In this exercise we ask at which thickness of a film with (100) faces the work function of Sc4AlN5 (C2/m) reaches 3.18 eV, within 0.01 eV. We answer it with PBE calculations in CP2K 2026.2. Keep in mind that results can be obtained for 4.5, 9.1, 13.6 and 18.2 Å only, so those are the settings we can check.

As a starting point we take 9.1 Å, which gives 3.28 eV.

Too high so far. To see which way the value moves, we make a second run at 4.5 Å, which gives 3.50 eV.

That moved us away from the target. We turn around and run 13.6 Å, which gives 3.18 eV.

We are within the tolerance now, and the search stops.